For TiBiO3 (cubic perovskite), the pressure is sought at which the volume per atom equals 12.135 Å³ to within 0.020 Å³. The calculations use r2SCAN in VASP. Runs can be carried out at the following settings only: 0, 2, 4 and 8 GPa.

The search begins at 0 GPa, with a result of 12.258 Å³. It is known that pressure lowers the volume per atom. With the current value too high, this points to 4 GPa as the next setting, which gives 12.018 Å³. From a straight line through the last two points, about 2.1 GPa is expected to meet the target. The nearest setting is 2 GPa, and it gives 12.136 Å³. Since this is within the tolerance, the search is closed, having taken three runs in total.